For Te2C (Pbcn), the biaxial strain in the (001) plane was sought at which the density equalled 3.886 g/cm³ to within 0.010 g/cm³. The density was calculated with HSE06+D3 using VASP. Runs were possible only at the following settings: -2.4, -1.2, 0, +1.2 and +2.4 %.

The search began at +2.4 %, where the result was 3.705 g/cm³. The current value was too low, and because stretching a crystal usually lowers its density, the search turned to the side this implied. At 0 % the result was 3.821 g/cm³. A linear estimate put the target at approximately -1.3 %. The closest setting that could be used was -1.2 %, where the result was 3.886 g/cm³. The value was within the tolerance, so the search concluded after three runs.